The aim here is to find the biaxial strain in the (0001) plane at which the mean nearest-neighbour distance of LaFe3B4O12 (R32) comes to 1.532 Å, within 0.001 Å. Each step is a PET-OMat-S calculation run in UPET 0.3.1. Calculations are available only at -0.75, 0, +0.75 and +1.5 %, so the answer has to be one of these settings.

A first calculation at 0 % yields 1.528 Å. Because stretching a crystal usually moves its atoms apart and the current value is too low, the search moves to +0.75 %. The result there is 1.532 Å. This meets the target: at +0.75 % the result is 1.532 Å, after two runs in all.